Question: which of 11 crystals of space group I4mm has a density of states near the Fermi level of 1.46 states/eV per atom, within 0.05 states/eV per atom? The density of states near the Fermi level is calculated for one candidate at a time, with PBEsol in SIESTA. Geometries come from an earlier relaxation with PBE. Known mean atomic masses of the candidates:

| candidate | mean atomic mass (u) |
|---|---|
| CuPt2Mo2 | 129.1 |
| AlCoNi | 48.2 |
| MoSiGe | 65.6 |
| WSiGe | 94.9 |
| CoNiCu | 60.4 |
| CuRh2Mo2 | 92.3 |
| MnFeNi | 56.5 |
| Al2CuMo2 | 61.9 |
| TaVS5 | 56.0 |
| FeCoNi | 57.8 |
| TaSbSe5 | 99.7 |

For crystals of space group I4mm, earlier results link a higher mean atomic mass with a lower density of states near the Fermi level in most cases. Candidates are picked with this in mind.

Run 1 is WSiGe. Result: 0.18 states/eV per atom.

The result is below target. Next comes AlCoNi, whose mean atomic mass is lower at 48.2 u, and it gives 1.46 states/eV per atom.

This crystal fits the target, and the search ends after two runs.